The target is a minimum direct gap of 1.70 eV, with a tolerance of 0.10 eV, and the candidates are 11 crystals that contain silicon. Their minimum direct gap is calculated individually with rev-vdW-DF2 in CP2K.

From earlier calculations, the mean nearest-neighbour distance of the candidates is as follows.

```
candidate	mean nearest-neighbour distance (Å)
WSiO5 (Pm)	1.738
SiO2 (rutile)	1.777
SiC3 (P-4m2)	1.697
Si2Ge (P3m1)	2.393
SiGe2 (Imma)	2.437
SiSnS2F2 (Pmn2_1)	2.017
HfSi5N8 (I-4)	1.765
SiTe2 (I-42d)	2.563
Si5GeN8 (I-4)	1.758
TiNiSi (half-Heusler)	2.405
SiGe3C4 (P3m1)	1.851
```

The selection relies on a trend found earlier for crystals that contain silicon: a larger mean nearest-neighbour distance mostly accompanies a smaller minimum direct gap. The search begins with SiC3. Its minimum direct gap is 1.99 eV. Being above the target, the result points to a crystal with a larger mean nearest-neighbour distance. For HfSi5N8, with 1.765 Å, the calculation gives 3.49 eV. The result for HfSi5N8 moved away from the target, contrary to the rule of thumb, so the mean nearest-neighbour distance alone does not determine the outcome. The search continues. Since the value is too high, the search moves to a larger mean nearest-neighbour distance and takes SiSnS2F2 (2.017 Å), which yields 1.74 eV. The crystal sought has thereby been found, after three runs in total.